# A crystal with a chosen ionisation energy among films with (100) faces

For 8 films with (100) faces I look for an ionisation energy of 7.76 eV, allowing 0.10 eV. The ionisation energy is calculated in CP2K 2026.2 with PBE, one candidate after another. The structures used here had been relaxed beforehand with PBEsol, not with the method of the calculations themselves.

For each candidate, the table gives its band gap from earlier calculations.

| candidate | crystal structure | film | band gap (eV) |
|---|---|---|---|
| Si3GeC2(100) | Imm2 | 6.2 Å | 0.44 |
| Al5Sb2P3(100) | I-4m2 | 4.1 Å | 1.19 |
| Mg3Zn2HgO6(100) | C2 | 4.9 Å | 1.47 |
| TaBO4(100) | I4_1/amd | 9.3 Å | 3.04 |
| Sn4PbSe5(100) | I4/mmm | 4.2 Å | 1.17 |
| RbTlO(100) | P4/nmm | 12.7 Å | 0.49 |
| HfTiO4(100) | P-42_1m | 4.7 Å | 3.67 |
| LaAgSO(100) | P4/nmm | 8.1 Å | 1.29 |

Earlier results for films with (100) faces show that those with a larger band gap mostly have a higher ionisation energy, and I use this to guide the choice.

I start with Mg3Zn2HgO6(100) and obtain 5.80 eV. Since the result lies below the target, I choose a candidate with a larger band gap. It is TaBO4(100) (3.04 eV), and the result is 7.42 eV. Drawing a straight line through the two latest results, I expect the target at a band gap of roughly 3.37 eV. Among those left, HfTiO4(100), at 3.67 eV, is nearest, and I obtain 7.82 eV. So this is the crystal the search was meant to find.